The aim of this part of the work was to locate the biaxial strain in the (010) plane for which the strain normal to the plane of GaCu4Ag2Sn (Amm2) equals 1.713 % within a tolerance of 0.400 %. The calculations were carried out with PBEsol in the unnamed code. Since runs are possible only at -2, -1, +1 and +2 %, the answer is restricted to these values.

We began at −2 %, where the calculation yields 3.582 %.

It is known that a crystal that is stretched in a plane usually gets thinner across it. As the current result was too high, this pointed to −1 % as the next setting, and the run there gave 1.893 %.

The result is thus within the tolerance, and the search concluded after two runs in total.